At what pressure does the minimum direct gap of Ge2SiN4 (P2_1/m) come to 5.0 eV, within 0.1 eV? This is settled by calculations with GPAW using GLLB-SC. Structural relaxation preceded the calculations and was performed with PBEsol. Only the settings 0, 4, 8 and 12 GPa are accessible to the calculations, which restricts the comparison to these points.

At 0 GPa, the initial calculation yields 4.7 eV. A value that is too low at the very end of the range leaves only the settings on one side to be tried, and the search accordingly moved to 4 GPa, where the result was 5.0 eV. As this result falls within the tolerance around the target of 5.0 eV, the search stopped at this point.